## Identifying a crystal with a given maximum atomic spin moment among films that contain chromium

Using PBEsol in VASP 6.6.1, we calculate the maximum atomic spin moment of 11 films that contain chromium one by one until a value of 0.658 μB, within 0.100 μB, is found. The calculations start from structures that had been relaxed with PBE. The density of states near the Fermi level of each candidate is known from earlier calculations and is listed in the following table.

```
candidate,crystal structure,film,DOS within 0.2 eV of the Fermi level (states/eV per atom)
CrAu4(110),I4/m,13.8 Å,0.5
Nb3V2Cr(010),–,"14 Å, Cr at the surface",1.4
CrNiTeSe(11-20),–,"8 Å, Se at the surface",0.7
CrNiTe2(11-20),–,"8 Å, Te at the surface",0.8
Ti2CrN3(010),Immm,6.3 Å,0.4
Cr5Co2(001),–,"10 Å, Co at the surface",1.0
MnCrAlSb(001),P2_1,9.9 Å,0.8
Cr3SbP2(001),–,"9 Å, Sb at the surface",0.8
ZrCrRu2(110),P4/mmm,8.9 Å,1.3
Cr3S4(001),C2/m,16.2 Å,0.4
Cr3AsP2(001),–,"9 Å, As at the surface",0.8
```

The choice of the next candidate follows a tendency seen in earlier results for films that contain chromium, where a higher density of states near the Fermi level mostly goes with a smaller maximum atomic spin moment.

For Cr3SbP2(001), the first candidate, the maximum atomic spin moment comes out as 1.959 μB.

Because this is too high, the search moves to Nb3V2Cr(010), a crystal with a higher density of states near the Fermi level of 1.4 states/eV per atom. Its result is 0.666 μB.

With this result, the crystal sought has been found, after two runs in total.